Our question is at what biaxial strain in the (0001) plane the mean nearest-neighbour distance of HfCdB2O6 (R-3) reaches 1.5489 Å, allowing a tolerance of 0.0006 Å. To answer it, we run calculations with PBEsol in VASP 6.6.1. Only 0, +0.8, +1.6 and +2.4 % are available as settings for the runs, and any answer must be chosen from among them.

At 0 %, the starting point of the search, the result is 1.5456 Å. Since the result so far is too low and since stretching a crystal usually moves its atoms apart, the sensible next step is +1.6 %. Running it gives 1.5531 Å. The last two runs define a straight line that crosses the target at around +0.70 %. At +0.8 %, the closest setting to that, the result is 1.5493 Å. That result is close enough to the target, 1.5489 Å, and the search ends after three runs.